**Matching a target effective hole mass within a set of crystals that contain boron**

Which of 9 crystals that contain boron has an effective hole mass of 0.30 mₑ, within 0.06 mₑ? To find out, we calculate the effective hole mass for one candidate after another with GLLB-SC in GPAW 26.7.0. The crystal structures used here had been relaxed beforehand with PBEsol. Below is the minimum direct gap of every candidate as obtained in earlier calculations.

| candidate | minimum direct gap (eV) |
|---|---|
| InBO3 (R-3c) | 5.74 |
| Al3BAs4 (Amm2) | 0.83 |
| AlBAs2 (P3m1) | 0.66 |
| BP (wurtzite) | 3.33 |
| BN (wurtzite) | 10.87 |
| B2PN (Cm) | 1.62 |
| B2CS (R3m) | 3.75 |
| CsBe2BO3F2 (R32) | 10.88 |
| AlBAs2 (P-4m2) | 1.15 |

The choice is guided by a pattern seen in earlier results for crystals that contain boron: a larger minimum direct gap mostly comes with a larger effective hole mass.

A first calculation for BP gives an effective hole mass of 0.37 mₑ. Because the result is too high, we choose B2PN next, whose minimum direct gap of 1.62 eV is smaller. Its value is 0.41 mₑ. With B2PN the value moved the wrong way, so factors other than the minimum direct gap must play a part. The search goes on. Because the result is too high, we choose Al3BAs4 next, whose minimum direct gap of 0.83 eV is smaller. Its value is 0.22 mₑ. Drawing a straight line through the two latest results suggests a minimum direct gap of roughly 1.16 eV. The closest remaining crystal is AlBAs2 (P-4m2), at 1.15 eV, which yields 0.24 mₑ. With 0.24 mₑ, AlBAs2 (P-4m2) meets the target of 0.30 mₑ, and the search ends after four runs.